### W4Se3S5 (Pm): matching a target effective hole mass through the biaxial strain in the (001) plane

In this example we wanted to know at which biaxial strain in the (001) plane the effective hole mass of W4Se3S5 (Pm) reached 0.62 mₑ, within 0.01 mₑ. We answered this with r2SCAN+D3(BJ) calculations in VASP 6.6.1. We could only run calculations at 0, +1, +2 and +3 %, so we limited the search to these settings.

We started at 0 % and got 0.72 mₑ. We had started at one end of the range, and the result there was already too high. Because no setting lay further out on that side, the search could only continue in the other direction. The next run used +1 % and returned 0.68 mₑ.

The direction was right and the step too small. A run further on, at +2 %, gave 0.65 mₑ. Using a linear estimate from the last two runs, we expected the target at about +3.0 %. The run at +3 %, the nearest available setting, gave 0.62 mₑ. With 0.62 mₑ at +3 %, we had reached the target of 0.62 mₑ. The search took four runs.

To review the procedure, the table below shows every run in the order in which it was performed.

| strain (%) | hole mass (mₑ) |
|---|---|
| 0 | 0.72 |
| 1 | 0.68 |
| 2 | 0.65 |
| 3 | 0.62 |